Which of these 13 crystals that contain carbon has a band gap of 3.147 eV, within 0.080 eV? We calculate the band gap one candidate at a time with rVV10 in the unnamed plane-wave code. The table below collects the mean nearest-neighbour distance of each candidate, taken from earlier calculations.

```
candidate	mean nearest-neighbour distance (Å)
GePb5C4 (P3m1)	2.39
LiHgB2C2 (P-3m1)	1.92
Si2Te5SeC (P3m1)	2.76
H16C11S2 (P-1)	1.19
TaSiSnC (P3m1)	2.25
SnPbTeC (R3m)	2.42
H4SeCN2 (P-42_1m)	1.17
H12C22SN2O2 (P-1)	1.21
ZnH10C10N2Cl4 (P2_1/c)	1.32
Ti2Te2C (I4/mmm)	2.40
H5C9Cl (P-1)	1.22
Te2H16C11 (P-1)	1.21
H6Se4C13 (P-1)	1.32
```

For crystals that contain carbon, past results suggest that a smaller band gap usually comes with a larger mean nearest-neighbour distance. We pick candidates with that in mind.

The first candidate is H6Se4C13, and it gives 1.452 eV. The result is below the target, so the next pick has a smaller mean nearest-neighbour distance. That is H4SeCN2, with 1.17 Å, and it gives 3.111 eV. With that, we have found the crystal we wanted, and no further candidates need checking.